# Picking a crystal by minimum direct gap among crystals that contain zinc

We search 13 crystals that contain zinc for a minimum direct gap of 2.579 eV, within 0.100 eV, using rSCAN calculations in GPAW, one candidate after another. The crystal structures were relaxed beforehand with PBEsol, a different method from the one used for these values.

Each candidate's mean atomic mass is given below. It does not need to be calculated:

```
candidate    structure  mean atomic mass (u)
Zn3CdO4             Pm                 46.57
Zn2BeSeS2         P3m1                 47.14
ZnAl4CdO8        F-43m                 29.55
ZnAl2O4         spinel                 26.19
MgZn2O3          P-3m1                 33.84
Zn4TeSe3         P-43m                 78.25
ZnSnAs2          I-42d                 83.48
ZnO           wurtzite                 40.69
ZnO        zinc blende                 40.69
Ba2ZnTeO6        Fm-3m                 56.36
Mg3ZnO4          Pm-3m                 25.29
MgZnO2             R3m                 30.42
Zn2CdSe3          P3m1                 80.01
```

Earlier results for crystals that contain zinc show that those with a higher mean atomic mass mostly have a smaller minimum direct gap, and this guides the choice.

1. Starting with Zn4TeSe3, the result is 1.611 eV.
2. Too low. A lower mean atomic mass is needed, so Zn2BeSeS2 (47.14 u) is next, giving 2.614 eV.

The search among the candidates therefore ends with this crystal, whose result lies within the tolerance.